# Finding a wanted minimum direct gap among crystals that contain selenium

Here the question is which of 15 crystals that contain selenium has a minimum direct gap of 1.22 eV, within 0.06 eV. To answer it, I calculate the minimum direct gap with RPBE in GPAW, one crystal at a time. The geometries were fixed in advance by a relaxation with r2SCAN, and these calculations used them as they were. The following list shows the mean atomic mass of all candidates, which is available before the search begins.

| candidate | structure | mean atomic mass (u) |
|---|---|---|
| NbCu3Se3S | R3m | 69.1 |
| Cd4Te3Se | Cm | 113.9 |
| HfSe2 | P2_1/c | 112.1 |
| Li2Se | antifluorite | 31.0 |
| In5CuSe4S4 | Cmm2 | 77.3 |
| HfTiSe4 | P2_1/m | 90.4 |
| GeSnSe4 | I-4 | 84.5 |
| SiGeSnSe6 | Cc | 77.0 |
| PbSe | rock salt | 143.1 |
| Zr3TiSe2O6 | Pm | 48.0 |
| Cs6Se2ICl | P-6m2 | 111.8 |
| ZrSnSe4 | I-4 | 87.6 |
| TiSnSe4 | I-4 | 80.4 |
| Cd4Te3Se | Pmm2 | 113.9 |
| SiSnSe4 | I-4 | 77.1 |

Earlier results on crystals that contain selenium link a higher mean atomic mass to a smaller minimum direct gap in most cases, and I rely on that when picking candidates. For SiGeSnSe6, the first crystal I calculate, the result is 1.42 eV. Too high, so the next candidate should have a higher mean atomic mass. I pick GeSnSe4, with 84.5 u, which gives 1.59 eV. I expected GeSnSe4 to come closer, but its result moved away from the target. The mean atomic mass is clearly not all that counts, so I continue. To bring the value down, I go to a crystal with a higher mean atomic mass: HfTiSe4 (90.4 u). It gives 0.38 eV. Since the value is too low, I choose a crystal with a lower mean atomic mass, namely ZrSnSe4 at 87.6 u. Its result is 1.18 eV. With this crystal I have found the one with 1.22 eV, after four runs in all.